Suppose we need the minimum direct gap of Al4AsP3 (R3m) to be 2.074 eV, to within 0.020 eV. At which shear strain between [0001] and [11-20] does that happen? Calculations with PBE in VASP 6.6.1 can tell us. You cannot pick any value you like here. Runs are possible at 0, +1.5, +3 and +4.5 %, and at no other settings.

As a first run, we take 0 %. This gives 2.254 eV. The first run already used a setting at the end of the range, and its value came out too high. That leaves only the settings on one side of it, so the next run uses +1.5 %. It gives 2.214 eV. The direction was right, yet the step was too small. Going on to +3 % gives 2.114 eV. That moved toward the target but fell short. The next run is at +4.5 %, further along, and gives 2.002 eV. Here no available setting hits the target. Between +3 % and +4.5 %, two neighbours, the results fall on either side of 2.074 eV, and both miss the tolerance. The nearest result comes from +3 %: 2.114 eV. A straight-line estimate puts the target at about +3.5 %.